## Target maximum gap near the Fermi level: a search over point defects in crystals that contain silicon

Target: a maximum gap near the Fermi level of 2.5 eV, within 0.1 eV, among 11 point defects in crystals that contain silicon. Candidates are computed one by one using r2SCAN in GPAW 26.7.0. Each candidate's distance to the site's neighbours, from earlier calculations:

<table>
<tr><th>candidate</th><th>crystal structure</th><th>defect</th><th>mean distance to neighbours (Å)</th></tr>
<tr><td>SiGe2</td><td>I-4m2</td><td>Bi-doped, cell of 30 atoms</td><td>2.70</td></tr>
<tr><td>Si4GeC5</td><td>Imm2</td><td>12.5% B</td><td>1.74</td></tr>
<tr><td>Si2Ge</td><td>P3m1</td><td>Al-doped, cell of 24 atoms</td><td>2.44</td></tr>
<tr><td>Si3Ge</td><td>P-4m2</td><td>Ga-doped, cell of 32 atoms</td><td>2.40</td></tr>
<tr><td>Si4Ge3</td><td>Cm</td><td>6.25% P</td><td>2.40</td></tr>
<tr><td>SiC</td><td>P6_3mc</td><td>Al-doped, cell of 32 atoms</td><td>1.98</td></tr>
<tr><td>SiS2</td><td>I-42d</td><td>25% As</td><td>2.36</td></tr>
<tr><td>SiGe7</td><td>R3m</td><td>Al-doped, cell of 32 atoms</td><td>2.45</td></tr>
<tr><td>Si2GeSnO8</td><td>Cmm2</td><td>12.5% H</td><td>2.05</td></tr>
<tr><td>Si3N4</td><td>I-43d</td><td>Al-doped, cell of 28 atoms</td><td>1.86</td></tr>
<tr><td>Ru4Si3Ge</td><td>R3</td><td>Ga-doped, cell of 32 atoms</td><td>2.74</td></tr>
</table>

The choice is guided by earlier results for point defects in crystals that contain silicon: where the distance to the site's neighbours is larger, the maximum gap near the Fermi level is mostly smaller. The search begins with Al-doped Si3N4, at 4.6 eV. Above the target, hence Ga-doped Si3Ge next, whose distance to the site's neighbours of 2.40 Å is larger. Result: 0.5 eV. From a straight line through the last two points, the distance to the site's neighbours should be near 2.14 Å. We choose Si2GeSnO8 with 12.5% H, with 2.05 Å, and obtain 1.9 eV. The last two results, joined by a straight line, suggest a distance to the site's neighbours of roughly 1.90 Å. The remaining candidate nearest to it, Al-doped SiC at 1.98 Å, yields 2.5 eV. That is within tolerance. This crystal is the one looked for, and the search ends.